**A crystal with a specified elastic constant C33 from among crystals that contain silicon**

Calculations with UPET at the PET-OMat-S level were carried out candidate by candidate to find which of 9 crystals that contain silicon has an elastic constant C33 of 396.58 GPa within 10.00 GPa.

Earlier calculations provide the mean nearest-neighbour distance for every candidate, as summarized below.

| candidate | structure | mean nearest-neighbour distance (Å) |
|---|---|---|
| MoSiGe | P4/nmm | 2.615 |
| Ni3Ir3Si2Ge | P-6 | 2.350 |
| SiSnC2 | P6_3mc | 1.967 |
| Ti2RuSi2 | P4/mbm | 2.465 |
| SiGe4SnN8 | R3m | 1.917 |
| TiSi4C5 | P3m1 | 1.911 |
| Ti2Si3C5 | P3m1 | 1.932 |
| HfNbSi2 | R-3m | 2.608 |
| Ti3Pt3Si2Ge | P-62m | 2.509 |

Among crystals that contain silicon, a larger mean nearest-neighbour distance has mostly gone with a lower elastic constant C33 in earlier results, and the choice of candidates is guided by this.

The first candidate is HfNbSi2, with a calculated elastic constant C33 of 159.99 GPa.

The value lies below the target, and the next candidate, SiGe4SnN8, has a smaller mean nearest-neighbour distance of 1.917 Å. It yields 456.06 GPa.

With the result above the target, we turned to SiSnC2, whose mean nearest-neighbour distance of 1.967 Å is larger, and found 391.39 GPa.

The search therefore ends with this crystal, which is the one that was sought.